### Among crystals that contain indium: finding a crystal with a given bulk modulus

Among 16 crystals that contain indium, we looked for one with a bulk modulus of 131.99 GPa, within 5.00 GPa. The bulk modulus was calculated with SevenNet-0 in SevenNet, candidate by candidate. Earlier calculations gave the formation energy of each candidate. The table lists them.

| candidate | formation energy (eV/atom) |
|---|---|
| NbInO4 (P2/c) | -2.21 |
| AlInCu2O4 (P-3m1) | -1.54 |
| Y3In2N5 (Immm) | -0.96 |
| AlIn3O6 (R3) | -1.91 |
| CaInAsO (P6_3mc) | -1.41 |
| YAlInN3 (Cm) | -0.91 |
| NaInS (P4/mmm) | -0.51 |
| AlGaInP3 (Imm2) | -0.42 |
| ZnInNiSn (P3m1) | -0.17 |
| GaIn7N8 (Pmm2) | 0.00 |
| ScInO3 (R-3c) | -2.46 |
| Al2In3BAs6 (Cm) | -0.15 |
| YInN2 (Imm2) | -0.77 |
| AlInO3 (cubic perovskite) | -1.89 |
| TaNbIn2O8 (P2) | -2.30 |
| Na5In3O4 (I4/mmm) | -0.99 |

We relied on a trend seen in crystals that contain indium. Where the formation energy was higher, the bulk modulus was mostly lower. The next candidate was picked on that basis.

1. First came Y3In2N5. Its bulk modulus was 158.38 GPa.
2. That was too high. So a crystal with a higher formation energy came next: NaInS, with -0.51 eV/atom. It gave 17.24 GPa.
3. Fitting a straight line to the last two results gave a formation energy of about -0.88 eV/atom. The next run was on YAlInN3, with -0.91 eV/atom. The value was 130.72 GPa.

The crystal matched the target. We stopped here.